Tuning the volume per atom of VCrNi8 (P4/m) by biaxial strain in the (001) plane

VCrNi8 (P4/m): which biaxial strain in the (001) plane gives a volume per atom of 10.484 Å³, to within 0.020 Å³? Calculations with PBEsol in the unnamed code should answer this. Calculations are limited to the settings -2.4, -1.2, 0, +1.2 and +2.4 %.

At -2.4 % the result is 10.340 Å³. 0 % next, because the value is too low and stretching a crystal usually gives it more volume. Result: 10.551 Å³. From a linear estimate the target lies at about -0.8 %. The run at -1.2 %, as near as is available, gives 10.447 Å³. Neither -1.2 % nor 0 % is within tolerance, though the target (10.484 Å³) lies between their results and the two are neighbouring settings. The closer of the two is -1.2 %, with 10.447 Å³. By straight-line interpolation the target would be reached near -0.8 %.